This search looks for the biaxial strain in the (010) plane that brings the maximum zone-centre phonon frequency without LO shift of SrBiIO2 (Cmcm) to 513.41 cm⁻¹ within 0.90 cm⁻¹, using VASP with PBEsol. Only the following settings are available for runs: -1, -0.5, 0, +0.5 and +1 %.

To begin, we calculate at 0 %. The result is 522.04 cm⁻¹. We are above the target, but one run does not give us a slope. At -1 %, the next run gives 530.74 cm⁻¹.

The last two results, joined by a straight line, point to about +0.99 %. Running at the nearest available setting, +1 %, gives 513.59 cm⁻¹. Since the value is within the tolerance, the workflow stops at this point.

The table below lists every run described above, in the order they were carried out.

| strain (%) | max. phonon at Γ, no LO shift (cm⁻¹) |
|---|---|
| 0 | 522.04 |
| -1 | 530.74 |
| 1 | 513.59 |